### Selection from crystals of space group C2 by formation energy

Calculations with PBE in VASP were performed for one candidate at a time, to identify which of 10 crystals of space group C2 has a formation energy of -1.84 eV/atom within 0.10 eV/atom. The table below lists the volume per atom of each candidate as known from earlier calculations.

```
candidate     volume per atom (Å³)
LuInSi2O7                     12.7
In4SbAsP2                     29.6
RbAgBi2O4                     25.4
Li2AlInW4O16                  11.3
GaIn10Ge                      26.3
ZnHg2Te3                      31.8
Zr2GeO6                       21.6
HfSn3O8                       25.6
MgHfIn6O12                    15.4
Mn6BP                         10.3
```

Among crystals of space group C2, a larger volume per atom has mostly gone with a higher formation energy in earlier results, and the selection was made accordingly.

1. First, Li2AlInW4O16 was calculated. The result is -2.21 eV/atom.
2. This is below the target, so a crystal with a larger volume per atom was chosen next: LuInSi2O7, whose volume per atom is 12.7 Å³. It gives -2.72 eV/atom.
3. LuInSi2O7 moved the result away from the target. The volume per atom thus does not fully govern the outcome, and the search was continued. Since the value falls short of the target, MgHfIn6O12 was taken next because of its larger volume per atom of 15.4 Å³. The result is -1.81 eV/atom.

This crystal is the one sought, and the search ends after three runs.